To find the strain along [1-100] under uniaxial stress at which the uniaxial stress of SnSe2 (CdI2 type) comes to 1.8 GPa, give or take 0.2 GPa, I did a series of SevenNet-0+D3(BJ) runs in SevenNet 0.13.0. The only settings available for runs are -3, -1.5, +1.5 and +3 %.

At -3 % the result is -1.6 GPa. The result so far is too low. Since more stretching needs more tensile stress, I moved to -1.5 %, which gives -0.9 GPa. Drawing a straight line through the last two results puts the target near +4.3 %. So next is +3 %, giving 1.7 GPa. That is close enough to 1.8 GPa, so I ended the search here.